For GeSnTeS (P4/mmm), the pressure is varied until the mean nearest-neighbour distance comes to 2.83 Å, within 0.01 Å. The calculations use PET-MAD-S 1.6 in UPET 0.3.1. Runs are possible at 0, 2, 4 and 8 GPa only.

The search begins at 0 GPa, which gives 2.94 Å. Pressure usually brings the atoms closer together. With the value too high, 2 GPa is the next setting, and it yields 2.91 Å. A straight line through the last two runs reaches the target at about 7.3 GPa. The nearest available setting is 8 GPa, which gives 2.83 Å. That meets the target of 2.83 Å. Search complete.